The task: among 11 crystals of space group P6_3mc, find one with a mean nearest-neighbour distance of 1.9861 Å, within 0.0300 Å. Each candidate takes a PET-OMat-S calculation in UPET, run one after another.

Each candidate's mean atomic mass is already available:

```
candidate	mean atomic mass (u)
Si2PbC3	49.90
HfC	95.25
AgPbN	109.69
VGaC2	36.17
Na6ZnSe3S	42.94
ScAlAu	89.64
Ga4SbN3	55.33
Zn2CdS3	56.56
ScAuC	84.65
ScGa2N3	37.74
GePbC2	75.96
```

For crystals of space group P6_3mc, earlier results suggest that the mean nearest-neighbour distance is mostly larger when the mean atomic mass is higher. We let this guide the search. First comes HfC: 2.1674 Å. This lies above the target. A crystal with a lower mean atomic mass comes next, namely GePbC2 (75.96 u), and the result is 2.0685 Å. The last two results give a linear estimate of about 59.89 u for the mean atomic mass. Of the remaining crystals, Zn2CdS3, at 56.56 u, is nearest, and it gives 2.3894 Å. Zn2CdS3 does not follow the rule of thumb, since its result is further from the target. So mean atomic mass is only a rough guide, and the search continues. To come down, we choose VGaC2, whose mean atomic mass is lower, at 36.17 u. Its result is 1.9267 Å. Fitting a straight line to the last two points suggests a mean atomic mass of about 38.79 u. The candidate closest to that is ScGa2N3 (37.74 u): 1.9933 Å. That matches 1.9861 Å closely enough, and we have found our crystal.